For MgCdF4 (Cmmm), the biaxial strain in the (010) plane giving a band gap of 7.649 eV (within 0.030 eV) is determined by a series of GLLB-SC runs in GPAW 26.7.0. The geometries were taken from an earlier relaxation with PBEsol. Calculations are available for -3, -1.5, 0, +1.5 and +3 % only.

The search is started at 0 %, which gives 7.785 eV. As the result is too high and its dependence on the setting is not yet known, +3 % is tried as a second point. It yields 7.518 eV.

A linear estimate from the last two runs places the target at about +1.5 %, so the nearest available setting, +1.5 %, is used. It gives 7.643 eV. This result lies within the tolerance, so no further runs are made.

The runs are summarised in the following table, in the order in which they were carried out.

| strain (%) | band gap (eV) |
|---|---|
| 0 | 7.785 |
| 3 | 7.518 |
| 1.5 | 7.643 |